## Biaxial strain in the (100) plane as a control parameter for the density of BaSrTi2O6 (Pm)

For BaSrTi2O6 (Pm), the biaxial strain in the (100) plane is sought at which the density comes to 5.639 g/cm³, with a tolerance of 0.007 g/cm³. The runs are PBEsol calculations performed in VASP. The available runs are restricted to -1.6, -0.8, 0, +0.8 and +1.6 %, and no intermediate settings can be computed.

The search begins at 0 %, where the value is 5.617 g/cm³. The current value is too low. It is known that stretching a crystal usually lowers its density. The search therefore moves to -1.6 %, which yields 5.672 g/cm³. A straight line through the last two runs reaches the target at about -0.64 %. The nearest available setting, -0.8 %, gives 5.640 g/cm³. The target, 5.639 g/cm³, is thus reached within the tolerance after three runs.

The following table collects all runs described above, in chronological order.

| strain (%) | density (g/cm³) |
|---|---|
| 0 | 5.617 |
| -1.6 | 5.672 |
| -0.8 | 5.640 |